The search asks which of 13 crystals that contain antimony has a Debye temperature of 259 K, within 8 K. The Debye temperature is calculated with PBEsol in Quantum ESPRESSO, one candidate at a time.

Before any calculation of the target property, the mean atomic mass of every candidate was already available, as listed below.

| candidate | structure | mean atomic mass (u) |
|---|---|---|
| InCdSbS | R3m | 95.26 |
| SrCa2SbN | P4/mmm | 60.71 |
| Tl3SbSe3 | R3m | 138.83 |
| BaSrMg4Sb4 | C2/m | 80.92 |
| BaAuSb | P6_3/mmc | 152.02 |
| AlGaSbAs | R3m | 73.35 |
| Ga2BSbAs2 | I-4m2 | 70.31 |
| Pb2SbF | P4/mmm | 138.79 |
| Ba2SbF | P4/mmm | 103.85 |
| Al3InSb2As2 | Pmm2 | 73.64 |
| Al6SbAs4P | Cm | 51.19 |
| Sr4Sb2O | I4/mmm | 87.14 |
| Ga3Sb2P | Imm2 | 80.61 |

In earlier results for crystals that contain antimony, a lower Debye temperature mostly appears together with a higher mean atomic mass, and the search used this relation to decide which candidates to calculate. The search starts with Ga2BSbAs2, whose Debye temperature comes out at 332 K. Being above the target, this calls for a higher mean atomic mass. The next candidate is therefore Ba2SbF, whose mean atomic mass of 103.85 u leads to 216 K. A linear estimate from the last two results suggests a mean atomic mass of about 91.42 u. Among the crystals not yet calculated, InCdSbS is the closest, at 95.26 u, and its result is 198 K. With InCdSbS, the result moved the wrong way despite the rule of thumb, so other factors besides the mean atomic mass play a part. The search is continued. To bring the value up, the search turns to AlGaSbAs, which has a lower mean atomic mass of 73.35 u. Its result is 296 K. A straight line through the last two results puts the target at a mean atomic mass of about 81.62 u. Of the candidates left, BaSrMg4Sb4 comes closest, with 80.92 u, and gives 258 K. With this the search ended, since this crystal meets the target of 259 K, after five runs in total.